**Which of the sheets that contain antimony has the wanted ionisation energy**

Which of 11 sheets that contain antimony has an ionisation energy of 5.615 eV, within 0.050 eV? The ionisation energy is calculated for one candidate at a time with PBEsol in CP2K. For each candidate, the band gap is already known from previous calculations:

\begin{tabular}{lr}
\hline
candidate & band gap (eV) \\
\hline
Sb2Se3 & 0.5 \\
BiSbTe3 & 0.8 \\
BiSbTeSe2 & 0.8 \\
BSb & 0.3 \\
Sb2S3 & 0.7 \\
AlSb & 0.5 \\
BiSbS3 & 0.7 \\
SnSb2Te4 & 0.5 \\
BiSbSe3 & 0.6 \\
Sb2Te3 & 0.7 \\
Ge2Sb2S5 & 0.6 \\
\hline
\end{tabular}

The choice of candidate follows a pattern seen earlier for sheets that contain antimony. Where the band gap is larger, the ionisation energy is mostly higher as well. Starting with Sb2S3, we obtain an ionisation energy of 6.110 eV. Too high. The next candidate should have a smaller band gap, so we take BiSbSe3 (0.6 eV). Its result is 5.612 eV. This result lies within the tolerance, which identifies the crystal being searched for.